The goal is a density of 9.56 g/cm³ for Fe2Co2NiPd3 (P2/m), give or take 0.02 g/cm³. The question is what biaxial strain in the (001) plane gets there. We use PW91 calculations in SIESTA 5.4.2 to find out. Runs were possible at a fixed set of settings only. These were -1.6, -0.8, 0, +0.8 and +1.6 %.

The search begins at 0 %, with a result of 9.66 g/cm³. The search tries +1.6 % next and gets 9.46 g/cm³. The reason for this choice is simple. The value was too high, and stretching a crystal usually lowers its density. Draw a straight line through the last two points. It reaches the target near +0.80 %. At +0.8 %, the nearest option, the result is 9.56 g/cm³. The target is reached, and the search ends after three runs.